At which biaxial strain in the (0001) plane does the volume per atom of TiSi2C3 (P3m1) reach 10.666 Å³, within 0.040 Å³? To answer this, calculations with PBEsol in VASP are run at several settings. The calculations, however, can only be carried out at -4.5, -3, -1.5 and 0 %, and at no other settings.

At 0 %, the initial run gives a value of 11.176 Å³. The result up to this point is too high. It is known that stretching a crystal usually gives it more volume, so the setting has to be shifted accordingly, and with −3 % the calculation gives 10.672 Å³. The result is close enough to the target value of 10.666 Å³ to fall within the tolerance, and the search is complete after two runs.